Which of these 10 crystals of space group Pmm2 has a longitudinal speed of sound of 4.148 km/s, within 0.040 km/s? I calculated the longitudinal speed of sound with EAM in LAMMPS, one candidate at a time.

Earlier calculations already give the mean nearest-neighbour distance for all candidates. Here they are:

```
candidate    mean nearest-neighbour distance (Å)
Co4Ni2Cu5Pt                                2.499
Co2Ni6Pd3Pt                                2.544
Co5Cu3                                     2.496
FeCo2Pd                                    2.548
CoAg3                                      2.778
Fe2PdPt                                    2.561
Fe2Ni3Pt3                                  2.502
FeCo2Pt                                    2.499
TiCu6W                                     2.569
FeCo2Ni                                    2.501
```

Among crystals of space group Pmm2, a larger mean nearest-neighbour distance has mostly gone with a lower longitudinal speed of sound in earlier results, so I let that guide which candidate to try.

I started with Co5Cu3, which gives 5.158 km/s. Since the result is above the target, I picked TiCu6W, with a larger mean nearest-neighbour distance of 2.569 Å. Its result is 3.950 km/s. By a straight line through the two latest results, the target lies near a mean nearest-neighbour distance of 2.557 Å. So next is Fe2PdPt, at 2.561 Å: 4.152 km/s. That is close enough to 4.148 km/s, so the search ends with this crystal.